The aim is to find which of 11 crystals that contain hydrogen has a density of 2.18 g/cm³, within 0.05 g/cm³. The density is calculated for one candidate at a time with r2SCAN+D3(BJ) in the unnamed plane-wave code. The mean atomic mass is already known for every candidate and is listed below.

```
candidate,structure,mean atomic mass (u)
H4SeCN2,Pnma,15.38
H8SeC13,P2/c,11.05
H8C13S,P2/c,8.92
H6C12S4N2Cl2O,P-1,14.57
LiH3Se3C,Pna2_1,32.36
H4CSN2,P-42_1m,9.51
H7C14N2Cl,P-1,9.94
SnH9C3I,P2_1/m,20.77
HC4IN,P-1,27.14
PH13C16O2,P-1,8.38
HC4BrN,P-1,20.42
```

Earlier results for crystals that contain hydrogen show that those with a higher mean atomic mass mostly have a higher density. This guides the choice of the next candidate.

Starting with H4CSN2, the result is 1.28 g/cm³.

The result is too low, so the next candidate has a higher mean atomic mass: SnH9C3I, at 20.77 u. It gives 2.55 g/cm³.

Fitting a straight line to the last two points gives a target mean atomic mass near 17.49 u. H4SeCN2, with 15.38 u, is the nearest candidate left and gives 2.19 g/cm³.

This crystal is the one that was looked for, and the search ends here.